Search over the share of Al replaced by Ga for AlInO3 (R32), target mean nearest-neighbour distance 2.0577 Å, tolerance 0.0030 Å. Method PBE, program VASP. Settings that can be run are limited to 0, 25, 50, 75 and 100 %.

At 0 % the first run gives 1.9912 Å. The starting setting was the end of the available range, and its value was too low. The search can move in one direction only. Next: 50 %, giving 1.9958 Å. Still short of the target. Next run further on, at 100 %: 2.0573 Å. The run at 100 % gives 2.0573 Å, which meets the target. Runs made: three runs.